The aim is to find, among 15 crystals that contain tin, one with a formation energy of -0.6709 eV/atom, within a tolerance of 0.1000 eV/atom. The calculations use PBE in CP2K 2026.2 and are done one candidate at a time. The table below gives the mean atomic mass of every candidate, which is known beforehand.

\begin{tabular}{lrr}
\hline
candidate & structure & mean atomic mass (u) \\
\hline
Ti3Sn & Cmcm & 65.58 \\
Ba2RuSnO6 & Fm-3m & 59.04 \\
BaSnO2 & R3m & 72.01 \\
Sr2SnPbO6 & C2/m & 59.71 \\
MgSn4Te4Se & I4mm & 108.85 \\
Ca2ZrSnO6 & P4/mmm & 38.61 \\
Ge2Sn5C3 & R3m & 77.48 \\
Ba2SnPbO6 & P4/mmm & 69.66 \\
MgSnAs2 & I-42d & 73.21 \\
Zn3SnO4 & Cm & 47.36 \\
CaLa2SnO6 & P2\_1/c & 53.26 \\
CdSnO3 & Cm & 55.82 \\
Zn5SnSe3S3 & P3m1 & 64.89 \\
Sr3Ti2SnO9 & P4/mmm & 41.42 \\
Si3Ge4Sn & Cm & 61.69 \\
\hline
\end{tabular}

The choice is guided by what earlier results show for crystals that contain tin: where the mean atomic mass is higher, the formation energy is mostly higher as well.

The first candidate is MgSnAs2, whose formation energy comes out at -0.2822 eV/atom.

The result lies above the target, so the search moves to a lower mean atomic mass. Ti3Sn, at 65.58 u, gives -0.2737 eV/atom.

This did not go as the rule of thumb suggested: Ti3Sn is further from the target. The mean atomic mass is only part of the picture, so we continue. Since the result exceeds the target, the next choice is Ba2RuSnO6, whose mean atomic mass of 59.04 u is lower. It yields -1.8456 eV/atom.

A straight line through the two latest results meets the target at a mean atomic mass of about 63.93 u, so the next candidate is Zn5SnSe3S3, at 64.89 u. It yields -0.6422 eV/atom.

This crystal is the one the search was for. It took four runs to find it.